Finding the pressure at which the lattice parameter a of SiGe (zinc blende) is 5.5023 Å, within 0.0040 Å, took several Tersoff calculations in LAMMPS 22 Jul 2025, which I describe below. I should add that I can only run the calculations at 0, 1, 2, 3 and 4 GPa and at nothing in between.

The first setting was 1 GPa, with a result of 5.5207 Å.

The value so far was too high, and since pressure usually shortens the lattice parameters, the next setting had to lie on the side that corrects this. I chose 2 GPa, which gave 5.5009 Å.

Since this lies within the tolerance, the search was complete after two runs.